# Finding a target formation energy among crystals that contain niobium

Which of 12 crystals that contain niobium has a formation energy of -0.61 eV/atom, within 0.07 eV/atom? The formation energy is calculated for one candidate at a time, with PBEsol in VASP.

The mean nearest-neighbour distance of each candidate is known from earlier calculations and is listed in the following table.

```
candidate  structure  mean nearest-neighbour distance (Å)
LaNbPb2O6      Fm-3m                                 2.22
NbS           I4_1md                                 2.49
HfNbSn2O6     P4/mmm                                 2.18
Nb7CrN8        P-3m1                                 2.17
HfNb5C3N3         Cm                                 2.17
NbW2Si5Sn         Cm                                 2.63
TaNb3Rh12      Im-3m                                 2.72
Ti3Nb2N5      I4/mmm                                 2.11
NbAlWC        P6_3mc                                 2.29
HfNbC            R3m                                 2.19
HfNb3Si4        Pmmm                                 2.60
TaNb4C2N3      P-6m2                                 2.21
```

Earlier results for crystals that contain niobium show that those with a larger mean nearest-neighbour distance mostly have a higher formation energy. This guides the choice of the next candidate.

For HfNbSn2O6, taken first, the result is -2.26 eV/atom. The value is below the target, which points to a larger mean nearest-neighbour distance. Accordingly, TaNb3Rh12 (mean nearest-neighbour distance 2.72 Å) is calculated and gives -0.57 eV/atom. This agrees with the target of -0.61 eV/atom within the tolerance, which identifies the crystal sought after two runs.